Search over biaxial strain in the (0001) plane for a target volume per atom in Bi (R-3m)

We asked at which biaxial strain in the (0001) plane the volume per atom of Bi (R-3m) reaches 36.705 Å³, to within 0.010 Å³, and answered this with rSCAN calculations in VASP 6.6.1. Runs could be performed only at -1.5, -1, -0.5 and 0 %.

At -1.5 %, the first calculation yields 36.582 Å³. Our value is too low. We know that stretching a crystal usually gives it more volume, so the next setting to try is -0.5 %, and it yields 36.707 Å³. The result falls within the tolerance, which completes the search after two runs. By interpolation between the runs, the exact value of 36.705 Å³ corresponds to about -0.516 %.